## Which thickness of a film with (11-20) faces gives Mg2Zn2SeS3 (P3m1) the required band gap

The task is to find the thickness of a film with (11-20) faces at which the band gap of Mg2Zn2SeS3 (P3m1) reaches 3.61 eV, within 0.03 eV. r2SCAN calculations in the unnamed code provide the answer. The setup permits calculations at 3.9, 5.9, 7.9 and 9.9 Å and at no other settings.

We start at 7.9 Å and obtain 3.17 eV. The value falls short of the target. A single run gives no direction, so we try 5.9 Å next and get 3.18 eV.

We need to go further in the same direction and run 3.9 Å, which returns 3.60 eV. That result meets the tolerance, and the search ends after three runs.